This search determines the biaxial strain in the (110) plane that brings the maximum zone-centre phonon frequency without LO shift of LiCl (rock salt) to 245 cm⁻¹ (tolerance 2 cm⁻¹). Each run is a PET-OMAD-S calculation in UPET. Runs are available only at -2, -1, 0, +1 and +2 %.

We begin at -1 % and obtain 223 cm⁻¹. Below target. A second point at -2 % is needed to see the direction and gives 246 cm⁻¹. This meets the target of 245 cm⁻¹ within the allowed deviation. No further runs are needed. Between the runs, the interpolated setting for exactly 245 cm⁻¹ is about -1.96 %.